### Search over share of P replaced by As for a prescribed effective electron mass of SiP2O7 (P2_1/c)

Using GPAW 26.7.0 with PBE, we determined which share of P replaced by As brings the effective electron mass of SiP2O7 (P2_1/c) to 0.74 mₑ, allowing a deviation of 0.01 mₑ. The atomic positions and cell parameters used were those obtained from a previous PBEsol relaxation. Runs are available at 25, 50, 75 and 100 % and at no other settings.

The first run, at 75 %, gives 0.51 mₑ. The value falls short of the target. To establish the direction of change, we ran a second calculation at 100 %, which yields 0.45 mₑ. The last step went in the wrong direction, so the next run was made on the other side, at 50 %. It gives 0.58 mₑ. The change is in the correct direction but too small. A run at 25 %, further along, gives 0.74 mₑ. As this falls within the tolerance, the search stops, having taken four runs in total.

The runs discussed in this section are tabulated below in order of execution.

| share replaced (%) | electron mass (mₑ) |
|---|---|
| 75 | 0.51 |
| 100 | 0.45 |
| 50 | 0.58 |
| 25 | 0.74 |